**Setting the density of WS2 (R3m) by strain along [11-20] under uniaxial stress**

The density of WS2 (R3m) depends on the strain along [11-20] under uniaxial stress. Target: 7.834 g/cm³, tolerance 0.007 g/cm³. Each run is a PBE+D3(BJ) calculation in VASP. We can run at -1.6, -0.8, 0, +0.8 and +1.6 % and at no other setting.

At 0 %, the first calculation gives 7.904 g/cm³. The last result was too high. The next step follows because stretching a crystal usually lowers its density. It is +0.8 %, which gives 7.867 g/cm³.

A linear estimate puts the target near +1.51 %. The run at +1.6 %, the nearest available, gives 7.831 g/cm³. That meets the target of 7.834 g/cm³ within the tolerance. No further runs are needed.